# Finding the biaxial strain in the (110) plane that gives CaSn3 (Cu3Au type) its wanted density

We ask at which biaxial strain in the (110) plane the density of CaSn3 (Cu3Au type) reaches 6.51 g/cm³, within 0.02 g/cm³, and answer this with calculations using AM05 in VASP 6.6.1. Only the settings -3, -1.5, 0, +1.5 and +3 % enter the calculations, so the answer must come from among them.

A first run at 0 % returns 6.37 g/cm³. The search now has a value that is too low. Because stretching a crystal usually lowers its density, it turns to -3 %, and this run produces 6.58 g/cm³.

The linear estimate from the last two runs points to about -2.0 %. We run the nearest available setting, -1.5 %, and obtain 6.50 g/cm³. This is within the tolerance of the target value, so the search ends.